Calculations with PBEsol in Quantum ESPRESSO 7.5 were used to find the shear strain between [110] and [001] at which Li2S (antifluorite) has a band gap of 3.111 eV, within 0.005 eV. The answer has to be looked for among 0, +1.5, +3 and +4.5 %, since runs are possible at these settings only.

The search was started at 0 %, where 3.207 eV was obtained. Since the first run already used an extreme setting and its value came out too high, the search could only continue in one direction. The next run was made at +3 %, which gave 3.144 eV. The last two runs, joined by a straight line, reach the target at about +4.6 %. The run at +4.5 %, the nearest available setting, gave 3.110 eV. This agrees with the target of 3.111 eV within the tolerance. In total, three runs were made.